The question is which biaxial strain in the (11-20) plane gives RhRu (R-3m) a mean nearest-neighbour distance of 2.681 Å, within a tolerance of 0.003 Å. Each step is a calculation with PET-OMat-S, carried out in UPET. Because runs can only be performed at -2.25, -1.5, -0.75 and 0 %, the question comes down to choosing among these settings.

To begin with, a run at 0 % gives 2.699 Å. It is known that stretching a crystal usually moves its atoms apart. Since the value found so far is too high, the search shifts accordingly to -1.5 %, where the result is 2.659 Å. On a linear estimate, the target lies at about -0.67 %. The nearest setting that can be used is -0.75 %, and it gives 2.680 Å. This result is close enough to the target of 2.681 Å, and the search stops.

The table below lists every run described above, in the order in which it was carried out.

```
strain (%),mean nearest-neighbour distance (Å)
0,2.699
-1.5,2.659
-0.75,2.680
```